Tuning the minimum direct gap of BAs (zinc blende) by means of the pressure

This workflow searches for the pressure that brings the minimum direct gap of BAs (zinc blende) to 3.332 eV (tolerance 0.004 eV). Each run is a PBEsol calculation in GPAW. Calculations can be carried out only at 0, 2.5, 5, 7.5 and 10 GPa, so any answer is restricted to these settings.

Starting at 0 GPa gives a value of 3.260 eV.

With the first run at the limit of the range giving too low a value, the remaining settings all lie on one side of it. Of these, 2.5 GPa is taken next. The result is 3.281 eV.

A linear estimate from the last two results puts the target at roughly 8.6 GPa, so the next run is at 7.5 GPa. It gives 3.323 eV.

The step was not large enough. Going on to 10 GPa gives 3.343 eV.

As the neighbouring settings 7.5 GPa and 10 GPa bracket 3.332 eV but both miss the tolerance, the search closes without a result. The nearest value is 3.323 eV, obtained at 7.5 GPa, and a straight line between the two results meets the target at approximately 8.6 GPa.